**Choice of strain along [010] under uniaxial stress for a target transverse strain in Zn4SiGe3N8 (P1)**

The question is which strain along [010] under uniaxial stress gives Zn4SiGe3N8 (P1) a transverse strain of 0.27 %, allowing a deviation of 0.06 %. I answer it with the unnamed code, at the r2SCAN level. The available settings are limited to -2.4, -1.2, +1.2 and +2.4 %. No other settings can be run.

Beginning with +2.4 %, I get -0.58 %. With the value too low at this point, I use the fact that a crystal that is stretched in one direction usually shrinks across it. Accordingly I run +1.2 % next, which gives -0.29 %.

A straight line through the last two runs reaches the target at about -1.1 %. The nearest setting available is -1.2 %, which gives 0.30 %. With this value inside the tolerance, the search is complete after three runs.